### Tuning the mean nearest-neighbour distance of Sn2SeS3 (Cm) by share of S replaced by Te

The share of S replaced by Te giving a mean nearest-neighbour distance of 2.6603 Å ± 0.0200 Å for Sn2SeS3 (Cm) is sought. Runs are made with PBE+D3(BJ) in VASP. Only the settings 0, 33.3, 66.7 and 100 % are available for calculation.

A first run at 0 % gives 2.6060 Å. The first run was made at an end of the available range and gave a value that was too low, so only settings on one side remain. 33.3 % was run next and gave 2.6618 Å.

This meets the target of 2.6603 Å within the tolerance. No further runs were made. The interpolated setting for 2.6603 Å is about 32.4 %.